For Mg2HfGeO6 (R3), the biaxial strain in the (0001) plane is sought at which the mean nearest-neighbour distance comes to 1.988 Å within 0.001 Å. The runs use PBE in GPAW. Calculations are available only at the following settings: 0, +0.75, +1.5 and +2.25 %.

The run at 0 % comes first and gives 1.981 Å. It is known that stretching a crystal usually moves its atoms apart. As the value is too low, the search moves to +0.75 % and obtains 1.988 Å. The target of 1.988 Å is thus met within the tolerance, and the search stops here.